We seek the biaxial strain in the (0001) plane for which the mean nearest-neighbour distance of TaWS4 (P-3m1) equals 2.4442 Å within 0.0020 Å. The calculations are done with PBE+D3(BJ) using VASP. The set of possible settings was limited to -2.4, -1.2, 0, +1.2 and +2.4 %.

Run one is at 0 %, with a result of 2.4357 Å. The result so far is too low. It is known that stretching a crystal usually moves its atoms apart. The next run therefore uses +1.2 %. It gives 2.4445 Å. The result is within the tolerance. No further runs are needed. An interpolation between the runs places an exact value of 2.4442 Å near +1.16 %.